### What biaxial strain in the (001) plane gives Co2Sn3 (P-4c2) the strain normal to the plane we want?

The aim is to find the biaxial strain in the (001) plane that gives Co2Sn3 (P-4c2) a strain normal to the plane of -2.06 %, within 0.20 %. This is worked out with a series of calculations using MACE-MPA-0 in MACE 0.3.16. Only -2, -1, +1 and +2 % are available as settings for the runs.

The search opens at -2 %, with a result of 2.39 %. With the current value too high, we can use a simple physical fact. A crystal that is stretched in a plane usually gets thinner across it. Following this, the search moves to -1 % and obtains 1.15 %.

Drawing a straight line through the last two results puts the target near +1.6 %. We take +2 %, the closest setting on offer, and get -2.11 %. With this result inside the tolerance, the search is complete after three runs.